The aim is to find the biaxial strain in the (001) plane that gives Pt2Si (I4/mmm) a phonon-limited resistivity at 300 K of 4.09 μΩ cm, to within 0.06 μΩ cm. Runs with PBEsol in the unnamed code settle the question. Runs are available only at the following settings: -3, -1.5, 0 and +1.5 %.

The first run, at 0 %, gives 4.22 μΩ cm. The value is above the target, and a single run cannot tell the direction. A second run at -3 % gives 3.85 μΩ cm. The last two runs, joined by a straight line, give an estimate of about -1.1 %. The next run therefore goes to -1.5 %, the nearest available setting, giving 4.06 μΩ cm. This result is close enough to the target of 4.09 μΩ cm, and the search stops after three runs.